Among 13 crystals with the rock-salt structure, a crystal is sought whose minimum direct gap is 4.67 eV, within 0.10 eV. Each candidate is calculated in turn with PBEsol, using Elk. Structural relaxation had been carried out earlier with PBE, not with the method of these calculations. Known values of the mean atomic mass for the candidates are as follows.

| candidate | mean atomic mass (u) |
|---|---|
| NaF | 20.99 |
| LiCl | 21.20 |
| PbSe | 143.09 |
| RbCl | 60.46 |
| MgS | 28.18 |
| RbBr | 82.69 |
| CsCl | 84.18 |
| CsF | 75.95 |
| RbI | 106.18 |
| KF | 29.05 |
| SrS | 59.84 |
| RbF | 52.23 |
| CsBr | 106.41 |

The choice is guided by earlier results for crystals with the rock-salt structure: in these, a higher mean atomic mass mostly accompanies a smaller minimum direct gap.

The first candidate is RbF, whose minimum direct gap comes out as 5.43 eV.

Since the result is too high, CsF is chosen next for its higher mean atomic mass of 75.95 u. The result is 5.42 eV.

The result exceeds the target, so the search turns to a higher mean atomic mass. With CsCl, whose mean atomic mass is 84.18 u, the value is 4.74 eV.

With the target at 4.67 eV, this result is close enough, and the search concludes with this crystal.